## Locating a crystal with a set estimated Vickers hardness among crystals of space group Cm

Which of 11 crystals of space group Cm has an estimated Vickers hardness of 2.8 GPa, within 0.1 GPa? The estimated Vickers hardness is calculated with SevenNet-0 in SevenNet, one candidate at a time.

Earlier calculations provide the formation energy listed below for each candidate.

| candidate | formation energy (eV/atom) |
|---|---|
| Al2Ga4As3P3 | -0.45 |
| AlIn2As3 | -0.31 |
| Al5Ga3SbP7 | -0.49 |
| Ga5InSb3As3 | -0.21 |
| In3SbAsP | -0.17 |
| SiGe8Sn | 0.01 |
| Al2In3As2P3 | -0.36 |
| Al3SbAsP | -0.42 |
| In3SbAs2 | -0.18 |
| Al4BP5 | -0.48 |
| Al5InSbAs4P | -0.41 |

Earlier results for crystals of space group Cm show that a higher formation energy mostly goes with a lower estimated Vickers hardness. This guides the choice of candidates.

1. For Al2Ga4As3P3, the first candidate, the estimated Vickers hardness is 4.7 GPa.
2. The value lies above the target, so In3SbAs2 is chosen for its higher formation energy, -0.18 eV/atom. It yields 2.1 GPa.
3. Drawing a straight line through the two most recent results points to a formation energy of roughly -0.25 eV/atom. Among the candidates left, Ga5InSb3As3 lies closest, at -0.21 eV/atom, and its calculation returned 2.7 GPa.

That is close enough to the target, and this crystal is the one looked for.